The question addressed here is which of 13 crystals of space group P2/m reaches a volume per atom of 11.052 Å³, allowing a deviation of 0.500 Å³. Candidates were calculated singly with PBEsol in VASP 6.6.1.

The following table gives the previously known mean atomic mass for every candidate.

```
candidate	mean atomic mass (u)
CoAuSb4	123.8
AgAu7O4	129.2
SrFeAgO3	49.9
TiRu3O8	39.9
KSc2AgS4	45.6
Mg2ZnCd3O6	45.6
Y6ScAlN8	44.8
BiVO4	54.0
HfTiNbVN4	53.3
Pb4TeSeS2	137.4
Co4NiCu2Ru	65.3
ScAl2In3N6	44.0
V6CN5	32.3
```

For crystals of space group P2/m, earlier results indicate that the volume per atom is mostly larger where the mean atomic mass is higher. The choice of candidates follows this tendency. A first calculation on KSc2AgS4 yields 20.536 Å³. The value lies above the target. V6CN5, whose mean atomic mass is lower at 32.3 u, is therefore calculated next and gives 8.519 Å³. Linear estimate from the last two points: target at a mean atomic mass of about 35.1 u. Closest remaining candidate: TiRu3O8, at 39.9 u. Result: 10.357 Å³. Linear estimate from the last two results: a mean atomic mass of about 42.8 u. The closest remaining candidate is ScAl2In3N6, at 44.0 u. It gives 11.043 Å³. This is the crystal that was looked for, and the search concludes after four runs.